Tuning the volume per atom of CuAgCl2 (P-4m2) by pressure

Calculations with PBE+D4 in CP2K were used to locate the pressure at which the volume per atom of CuAgCl2 (P-4m2) came to 21.6 Å³, within 0.1 Å³. Only the settings 0, 1, 2, 3 and 4 GPa were available for the calculations.

A first calculation was performed at 0 GPa and yielded 22.3 Å³. Because pressure lowers the volume per atom and the last result was too high, the search proceeded to 2 GPa. This run gave 21.1 Å³.

Drawing a straight line through the last two points gave an estimate of about 1.2 GPa. The nearest available setting was 1 GPa, which gave 21.7 Å³. This value fell within the tolerance, so the search was concluded after three runs.